# Screening crystals that contain germanium for band gap

Among 12 crystals that contain germanium, which has a band gap of 0.524 eV, within 0.100 eV? We calculate the band gap for one candidate after another with HSE06 in VASP. The crystal structures were relaxed beforehand with r2SCAN.

Each candidate's mean atomic mass, known in advance, is given below.

| candidate | structure | mean atomic mass (u) |
|---|---|---|
| Si10GeSn | Cm | 39 |
| SiGeSn2Te8 | Pmmm | 113 |
| FeCu2GeSe4 | I-42m | 71 |
| Ge3TeSe2 | P2/m | 84 |
| Cd2GeSnAs4 | Aem2 | 89 |
| Si5Ge7 | Cm | 54 |
| GeSn | P-6m2 | 96 |
| Sr2SiGeO6 | Pmma | 37 |
| Si3Ge4Sn | Pm | 62 |
| HfSi2GeO8 | Pm | 36 |
| ScGeBiTe4 | I-4m2 | 120 |
| Li4SiGeS6 | P1 | 27 |

In earlier results for crystals that contain germanium, crystals with a higher mean atomic mass mostly have a smaller band gap. This rule, which applies to crystals that contain germanium, directs the search. For Si5Ge7, the first candidate, the calculation gives 1.005 eV. The result exceeds the target. We therefore choose Si3Ge4Sn, whose mean atomic mass is higher (62 u), and obtain 0.524 eV. This is the required crystal. The search took two runs.